Target: a Young's modulus of 101.44 GPa ± 10.00 GPa, sought among 9 crystals of space group P-3m1. Each candidate is a separate PET-OMat-S calculation in UPET. The candidates and their volumes per atom, as obtained in earlier calculations, are as follows:

```
candidate,volume per atom (Å³)
Zr2PC,15.66
SrSi2Sn2,27.11
BaCd2Sb2,33.66
Cs4AgRhC4,30.50
ZrHfN2,11.89
LaAl2N3,11.38
Ni3RuSi2,11.48
PtRu4,14.15
La2O3,16.59
```

Among crystals of space group P-3m1, a larger volume per atom has mostly gone with a lower Young's modulus in earlier results. The search used this as a guide.

The search begins with ZrHfN2, whose Young's modulus comes out at 352.96 GPa. The value is above the target, so Cs4AgRhC4 is chosen for its larger volume per atom of 30.50 Å³. Its result is 24.19 GPa. Taking the last two results as points on a straight line places the target at a volume per atom near 26.13 Å³. With 27.11 Å³, SrSi2Sn2 is the nearest remaining candidate. It gives 54.83 GPa. Too low. Moving to a smaller volume per atom, the search takes La2O3, at 16.59 Å³, which returns 98.14 GPa. The result lies within the tolerance, which makes this the crystal being looked for.